The question is which of 15 crystals of space group I-4 has a band gap of 1.26 eV, within 0.08 eV. The band gap is calculated with HSE06 in the unnamed code, one candidate at a time. From earlier calculations we already know the volume per atom of each candidate:

```
candidate    volume per atom (Å³)
BeCdSi2As4                  21.34
InCu2BSe4                   20.80
InAu2BS4                    19.83
Be2GeSnAs4                  20.91
Ga4SiGeS2                   22.00
ZnCdSi2As4                  22.83
In2CuAgSe4                  26.52
LiAgB2Te4                   23.61
ZnCuAgSiTe4                 28.49
LiIn2AgS4                   23.84
LiAgB2Se4                   18.39
SiSnPb2P4                   24.83
Li2HgSiSe4                  24.39
AlCu2BSe4                   19.41
Zn2GaPN4                    10.62
```

Looking at earlier results for crystals of space group I-4, the ones with a larger volume per atom mostly show a smaller band gap, so the volume per atom serves as a guide in the choice.

For In2CuAgSe4, the first one tried, the band gap is 0.85 eV.

The result is below the target, so I moved to a crystal with a smaller volume per atom, namely SiSnPb2P4 (24.83 Å³). That gives 0.42 eV.

With SiSnPb2P4 the value went the wrong way, which shows that the volume per atom is not the only factor. We are below the target, so I chose Be2GeSnAs4, which has a smaller volume per atom (20.91 Å³). The calculation gives 1.30 eV.

So this crystal is the one, found after three runs.